At which strain along [0001] under uniaxial stress does the maximum zone-centre phonon frequency without LO shift of SiGe3 (P-6m2) come to 427 cm⁻¹, to within 2 cm⁻¹? Calculations with PET-OMAD-S in UPET 0.3.1 are used to find out. Permitted settings for the runs: -2, -1, 0, +1 and +2 %.

The search starts at 0 %, with a result of 443 cm⁻¹. The value is too high, and the direction of change is not yet known, so a second run is made at -2 %, giving 457 cm⁻¹.

The linear estimate is +2.3 %. The next run is therefore at +2 %, and it gives 427 cm⁻¹. The result is within the tolerance, so no further runs are needed. Total: three runs.

A complete list of the runs, in order of execution, follows.

| strain (%) | max. phonon at Γ, no LO shift (cm⁻¹) |
|---|---|
| 0 | 443 |
| -2 | 457 |
| 2 | 427 |